# Control of the band gap of Ga2AsP (Cm) by biaxial strain in the (010) plane

At which biaxial strain in the (010) plane does the band gap of Ga2AsP (Cm) reach 1.780 eV, within 0.030 eV? We answer this with HISS calculations in the unnamed plane-wave code. The underlying crystal structures were obtained by relaxation with r2SCAN. The accessible settings are restricted to 0, +1, +2 and +3 %.

The run at 0 % returns 2.355 eV. The opening run at an extreme setting came out too high, which leaves settings on one side only. At +2 %, the value is 1.991 eV. A straight line through the last two runs reaches the target at about +3.2 %. The nearest available setting, +3 %, gives 1.762 eV. The result lies within tolerance, so the search stops after three runs.